On the strain along [1-100] under uniaxial stress needed for a given volume per atom in CuAuSn2 (P-3m1)

To find the strain along [1-100] under uniaxial stress that brings the volume per atom of CuAuSn2 (P-3m1) to 21.477 Å³ within 0.007 Å³, runs with PBE in GPAW 26.7.0 are made at several settings. Runs could be performed at -1.5, -0.75, 0, +0.75 and +1.5 % and at no other settings.

The first run, at 0 %, gives 21.436 Å³. Here the value was too low, and stretching a crystal usually gives it more volume. The next setting chosen on that basis was +0.75 %, giving 21.461 Å³.

On a straight line through the two latest results, the target falls at about +1.23 %, and the run at +1.5 %, the nearest available setting, gives 21.497 Å³. Between +0.75 % and +1.5 %, which are neighbours among the available settings, the target of 21.477 Å³ is crossed, yet both results miss the tolerance. Of these, +0.75 % comes closest at 21.461 Å³. Linear interpolation places the target near +1.08 %.